For LaRhGe3 (I4mm), we search for the biaxial strain in the (110) plane that gives a density of 7.148 g/cm³ within 0.030 g/cm³, calculating each setting with optB88-vdW in CP2K. Keep in mind that calculations are available only at -3, -1.5, 0, +1.5 and +3 %, so the answer has to be one of these settings.

Starting at 0 %, we find 7.297 g/cm³. So far the result is too high. Recall that stretching a crystal usually lowers its density. Following that, we try +3 % next and obtain 7.030 g/cm³. A linear estimate from the last two points puts the target near +1.7 %. We take the closest setting, +1.5 %, and obtain 7.165 g/cm³. The target is met within the tolerance, and the search is complete.